Which of 9 crystals of space group P3m1 has a Debye temperature of 233 K, within 5 K? To answer this, we calculate the Debye temperature of one candidate after another with Stillinger-Weber in LAMMPS 22 Jul 2025. For each candidate, the volume per atom has already been calculated. The table gives these values.

| candidate | volume per atom (Å³) |
|---|---|
| Hg6TeSe3S2 | 27.9 |
| ZnCd5SeS5 | 24.4 |
| Cd6TeSeS4 | 26.7 |
| Cd6SeS5 | 25.3 |
| Zn6TeSe3S2 | 23.0 |
| Zn3CdTeS3 | 23.3 |
| Cd6TeSe3S2 | 27.6 |
| Zn2CdTeS2 | 24.1 |
| Cd2HgTe2S | 30.7 |

For crystals of space group P3m1, earlier results indicate that the Debye temperature is mostly lower where the volume per atom is larger. The choice of candidate is guided accordingly.

For Cd6TeSeS4, the first candidate, the Debye temperature is found to be 282 K. The result exceeds the target. We therefore turn to Hg6TeSe3S2, whose volume per atom is larger at 27.9 Å³, and obtain 166 K. The last two results suggest, on a straight line, a volume per atom of about 27.2 Å³. We therefore calculate Cd6TeSe3S2, whose volume per atom of 27.6 Å³ is the closest remaining, and obtain 258 K. The closest result of the search was 258 K, obtained for Cd6TeSe3S2. It does not complete the exercise, however. The rule applied throughout, combined with the results so far, confines the wanted volume per atom to the interval from 27.6 Å³ to 27.9 Å³, and no untried candidate has a value there. After three runs, the search is ended without a crystal being found.